### Films that contain magnesium screened for surface energy

Among 14 films that contain magnesium, I searched for one with a surface energy of 1.414 J/m², within 0.030 J/m². The calculations used SevenNet-0 in SevenNet 0.13.0, one candidate per run.

From earlier calculations we have the mean nearest-neighbour distance for each candidate:

| candidate | crystal structure | film | mean nearest-neighbour distance (Å) |
|---|---|---|---|
| Mg2Cd(001) | Cmcm | 12.6 Å | 3.0516 |
| MgMnS2(010) | Cm | 3.6 Å | 2.3659 |
| MgZn2O3(010) | Imm2 | 14.5 Å | 1.9666 |
| MgSiO3(001) | C2/m | 22.1 Å | 1.7079 |
| MgPbSeS(11-20) | P-6m2 | 5.9 Å | 2.6537 |
| MgTiBi2O6(11-20) | R-3 | 8.5 Å | 2.0109 |
| Mg2V2O7(110) | C2/m | 15.1 Å | 1.7985 |
| MgSnSb2(11-20) | R3m | 6.9 Å | 2.7985 |
| MgZnSeS(11-20) | P3m1 | 6.0 Å | 2.3833 |
| MgCdSe2(11-20) | R-3m | 5.9 Å | 2.7286 |
| Li2Mg3Au(10-10) | P-3m1 | 12.0 Å | 2.8053 |
| CaMg2Sb2(10-11) | P-3m1 | 10.6 Å | 2.8981 |
| Mg2Ti3O8(100) | C2/m | 9.7 Å | 1.8877 |
| Mg3N2(10-10) | P6_3/mmc | 6.0 Å | 2.0467 |

Earlier results tell us something about films that contain magnesium. When the mean nearest-neighbour distance is larger, the surface energy is mostly lower. I relied on that.

The search began with Mg2Ti3O8(100). That gives 0.675 J/m².

The value is too low. Next came MgSiO3(001), with a smaller mean nearest-neighbour distance of 1.7079 Å. That gives 1.435 J/m².

So this is the crystal that meets 1.414 J/m².